### Finding the biaxial strain in the (010) plane at which ZrTiO4 (P2_12_12) has the desired mean nearest-neighbour distance

The question is at which biaxial strain in the (010) plane the mean nearest-neighbour distance of ZrTiO4 (P2_12_12) reaches 1.945 Å, within 0.001 Å. I answered it with rigid-ion Morse calculations in LAMMPS 22 Jul 2025. Calculations can only be done at -1.5, -1, -0.5 and 0 %.

At 0 %, the first calculation gives 1.967 Å. So far the value is too high. The next setting follows from the fact that stretching a crystal usually moves its atoms apart, which points to -1 %. Its result is 1.952 Å.

The straight line through the two most recent points crosses the target at about -1.47 %. Running at -1.5 %, the nearest option, gives 1.945 Å. That result is within the tolerance of the target, which ends the search.